## Finding the strain along [010] under uniaxial stress that gives AlGaO3 (C2/m) a target band gap

The task is to find the strain along [010] under uniaxial stress at which AlGaO3 (C2/m) has a band gap of 5.474 eV, to within 0.010 eV. The calculations use PBE0@PBE in GPAW. The crystal structures were relaxed beforehand with a different method, PBE. We can only run the calculation at the following settings: -3, -1.5, 0, +1.5 and +3 %.

The starting run at 0 % comes out at 5.591 eV. That is too high, and from a single run we cannot tell which way to go. A second run at +3 % gives 5.444 eV. The target is bracketed by 0 % and +3 %. A run at +1.5 %, between the two, gives 5.516 eV. The settings +1.5 % and +3 % are neighbours, and 5.474 eV lies between their results. Since neither is close enough, we report +3 % as the nearest, with 5.444 eV. A straight line between the two results would give 5.474 eV at about +2.4 %.